For Sn (diamond), we need the biaxial strain in the (110) plane at which its Poisson's ratio comes to 0.263 within 0.001. We find it with PBEsol runs in Quantum ESPRESSO. Runs can only be done at -0.8, 0, +0.8 and +1.6 %.

A first run at -0.8 % returns 0.285. Because the first run already sat at one end of the range and came out too high, the search can only move to one side. With 0 %, the result is 0.277. Linearly, the last two runs point to about +1.40 %. Running at +1.6 %, the nearest available, yields 0.263. Since this falls within the tolerance, no further run is needed.